**Finding the shear strain between [1-100] and [11-20] at which HfB2 (P6/mmm) reaches a target mean nearest-neighbour distance**

The task is to tune the shear strain between [1-100] and [11-20] for HfB2 (P6/mmm) until its mean nearest-neighbour distance is 2.053 Å, give or take 0.002 Å. Each run is a MACE-MPA-0 calculation in MACE. Only 0, +1.5, +3 and +4.5 % can be used as settings.

At +3 %, the first run gives 2.029 Å. The result lies below the target. To see which way to move, we run at 0 %. The value there is 2.053 Å. The tolerance is met, and no further run is needed.